Finding a target Fermi velocity for ScCu2 (I4/mmm) by varying the pressure

At which pressure does the Fermi velocity of ScCu2 (I4/mmm) reach 5.154 ×10⁵ m/s, within 0.009 ×10⁵ m/s? We answer this with calculations using PBEsol in GPAW 26.7.0. Runs are available at 0, 5, 10 and 15 GPa and at no other settings.

Our starting point is 0 GPa, which gives 5.019 ×10⁵ m/s.

The value from the first run, made at the end of the range, is too low. The remaining settings all lie on one side, so 5 GPa comes next. It yields 5.088 ×10⁵ m/s.

The straight line through our last two points crosses the target near 9.8 GPa. Running at 10 GPa, the closest setting, gives 5.151 ×10⁵ m/s.

This lies within the tolerance, so we are done.